**Si3Ge3N8 (R3): the strain along [0001] under uniaxial stress that gives a wanted volume per atom**

Using VASP and PBE, we sought the strain along [0001] under uniaxial stress at which the volume per atom of Si3Ge3N8 (R3) comes to 10.630 Å³, with a tolerance of 0.007 Å³. We can run at -0.5, 0, +0.5 and +1 % and at no other setting.

At 0 %, the starting value is 10.651 Å³. With the value too high and given that stretching a crystal usually gives it more volume, the search continues at -0.5 %: 10.617 Å³. No setting meets the target. -0.5 % and 0 % are neighbouring settings whose results bracket 10.630 Å³, but neither is within tolerance. The closest is -0.5 %, with 10.617 Å³, and a straight line between the two reaches the target at about -0.31 %.